Calculations with rigid-ion Morse in LAMMPS are used to find a strain along [1-100] under uniaxial stress for MgSiO3 (R32). At that setting, the volume per atom should equal 9.196 Å³ within 0.008 Å³. Runs are possible at -2.4, -1.2, 0, +1.2 and +2.4 %, and at no other setting.

The search starts at 0 %, which gives 9.104 Å³. So far the result is too low. It is known that stretching a crystal usually gives it more volume. The search therefore moves to +1.2 %. The value there is 9.148 Å³. A straight line through the two latest results suggests about +2.5 %. Since +2.4 % is the nearest setting, we run there. It gives 9.194 Å³. The target of 9.196 Å³ is thus met. The search required three runs.